**Looking through crystals that contain gallium for a suitable minimum direct gap**

There are 14 crystals that contain gallium to choose from, and the one wanted has a minimum direct gap of 2.86 eV, to within 0.08 eV. Its minimum direct gap is found by calculations with RPBE in SIESTA, done for one candidate after another. A separate method, PBEsol, was used to relax the crystal structures before these calculations were made.

The table below lists the known mean atomic mass for each of the candidates.

| candidate | structure | mean atomic mass (u) |
|---|---|---|
| AlGa2InS6 | R3 | 47 |
| Al2Ga5As6P | R3m | 63 |
| YGa3In2N6 | P3m1 | 51 |
| AlGa3O6 | Cm | 33 |
| Al2Ga3InN6 | Cm | 38 |
| Al4Ga4As5P3 | Pm | 53 |
| MgGaInO4 | R3m | 39 |
| GaIn3O6 | R3 | 51 |
| AlGa5P6 | Pm | 47 |
| AlGa2In2P5 | R3m | 55 |
| AlGa6As4P3 | R3m | 60 |
| AlGa2In2As5 | R3m | 77 |
| Sc2Ga3In3O12 | R3 | 42 |
| AlGa4InP6 | R3 | 51 |

For crystals that contain gallium, previous calculations suggest that a higher mean atomic mass usually goes together with a smaller value of the minimum direct gap. The search made use of this trend.

The search starts with AlGa5P6, which gives 1.74 eV. The result lies below the target, so AlGa3O6 is tried next, as its mean atomic mass is lower (33 u). It gives 2.85 eV. With this value inside the tolerance, this crystal is the one that was looked for.